Finding the pressure that gives AlB2PN2 (P-6m2) a specified density

The task is to find the pressure at which the density of AlB2PN2 (P-6m2) reaches 2.458 g/cm³, within 0.009 g/cm³. This is answered by calculations with PBE+D3(BJ) in GPAW. Runs are possible at 0, 1, 2 and 3 GPa, and at no intermediate or other setting.

At 0 GPa, the first calculation yields 2.317 g/cm³. The result so far is too low, and since pressure raises the density, the setting 1 GPa is the appropriate next step. It gives 2.391 g/cm³.

A straight line through the last two runs reaches the target at about 1.9 GPa. The nearest available setting is 2 GPa, which gives 2.454 g/cm³. This result is acceptable within the tolerance, which ends the search.